The work function of films with (10-10) faces that contain copper and the closest match to a target

Of 8 films with (10-10) faces that contain copper, one is sought whose work function comes to 5.229 eV, within 0.030 eV. Each candidate is calculated in turn with LDA in VASP.

Earlier calculations give the mean nearest-neighbour distance of each candidate:

| candidate | crystal structure | film | mean nearest-neighbour distance (Å) |
|---|---|---|---|
| AlCu3Sn2(10-10) | – | 11 Å, Al at the surface | 2.4967 |
| CuPtSn2(10-10) | P-3m1 | 10.6 Å | 2.6119 |
| LiCu2Sn(10-10) | P6_3/mmc | 7.3 Å | 2.4301 |
| CuSn(10-10) | NiAs type | 7.1 Å | 2.5105 |
| Cu3PtSn2(10-10) | – | 11 Å, Pt at the surface | 2.4562 |
| CuPd(10-10) | – | 9 Å, Cu at the surface | 2.4894 |
| CuO(10-10) | wurtzite | 10.8 Å | 1.8567 |
| Cu3PdSn2(10-10) | – | 11 Å, Pd at the surface | 2.4564 |

Earlier results for films with (10-10) faces that contain copper show that those with a larger mean nearest-neighbour distance mostly have a smaller work function. This guides the choice among the candidates.

1. The calculation for CuSn(10-10) comes first and yields 4.429 eV.
2. This is too low, so the next candidate has a smaller mean nearest-neighbour distance: LiCu2Sn(10-10), at 2.4301 Å. It gives 5.016 eV.
3. Too low, so the search moves to a smaller mean nearest-neighbour distance. The choice is CuO(10-10), with 1.8567 Å, which gives 6.046 eV.

The search ends without a match. From the results so far and the rule that guided the search, the wanted crystal should have a mean nearest-neighbour distance between 1.8567 Å and 2.4301 Å, yet no untried candidate falls in that range. The closest result was 5.016 eV, for LiCu2Sn(10-10).